The question is at which pressure the mean nearest-neighbour distance of NaScO2 (R-3m) reaches 2.188 Å, within 0.002 Å. We answer it with WC calculations in GPAW 26.7.0. Any run has to use one of 0, 2, 4 and 8 GPa. Settings in between are not available.

The first calculation is at 0 GPa, and it gives 2.199 Å. We are too high at the moment. We know that pressure usually brings the atoms closer together. That points to 4 GPa, which gives 2.178 Å. Drawing a line through the last two points puts the target near 2.1 GPa. We take 2 GPa, the closest option, and get 2.188 Å. That is inside the tolerance. No further runs are needed.

For reference, the table collects all runs from above in the order they were carried out.

| pressure (GPa) | mean nearest-neighbour distance (Å) |
|---|---|
| 0 | 2.199 |
| 4 | 2.178 |
| 2 | 2.188 |